We have been working through 13 crystals of space group P3m1 to find one with a mean nearest-neighbour distance of 2.169 Å, within 0.040 Å, by calculating the mean nearest-neighbour distance of each candidate in turn with PET-MAD-S 1.6 in UPET 0.3.1. The mean atomic mass of every candidate is already known and is listed in the table below.

| candidate | mean atomic mass (u) |
|---|---|
| TiMo3CN3 | 48.7 |
| ScGaAs2 | 66.1 |
| Mg4TeSe3 | 57.7 |
| Ga3InP4 | 56.0 |
| MgZn2Te3 | 89.6 |
| La2InAu2Ge | 143.2 |
| Mg4Hg2Te3Se3 | 93.2 |
| MoSi2C3 | 31.4 |
| Al2GaInN4 | 36.8 |
| Zr2GeSn | 93.4 |
| GaIn2P3 | 65.4 |
| Si3GeC4 | 25.6 |
| Lu2YSc3O9 | 47.8 |

For crystals of space group P3m1, previous results indicate that the mean nearest-neighbour distance tends to be larger where the mean atomic mass is higher, and the choice of the next candidate followed this trend. A first calculation, for Zr2GeSn, yielded a mean nearest-neighbour distance of 2.827 Å. With the value above the target, we moved to MoSi2C3, whose mean atomic mass of 31.4 u is lower, and found 1.903 Å. From a linear estimate based on the last two results we expected the target near a mean atomic mass of 49.2 u, so we took TiMo3CN3, the closest remaining candidate at 48.7 u, and obtained 2.155 Å. This is the crystal that was sought, so the search ended here after three runs.